### Share of Se replaced by Te required for a target ionisation energy in HfSeS (single layer)

Calculations with r2SCAN in GPAW 26.7.0 determine the share of Se replaced by Te at which HfSeS (single layer) has an ionisation energy of 5.364 eV, to within 0.070 eV. The available settings are limited to 0, 25, 50 and 75 %.

At 0 % the result is 6.148 eV. Run one sat at the edge of the available settings and came out too high. With one side left to search, 25 % is next. Result: 5.768 eV.

A straight line through the last two runs reaches the target at about 52 %. The nearest available setting, 50 %, gives 5.500 eV. Not far enough yet. Continuing in the same direction to 75 %: 5.132 eV. No setting meets the tolerance. The target 5.364 eV lies between the results of the neighbouring settings 50 % and 75 %, but neither is close enough. The closest is 50 %, at 5.500 eV. Linear interpolation between the two reaches the target at about 59 %.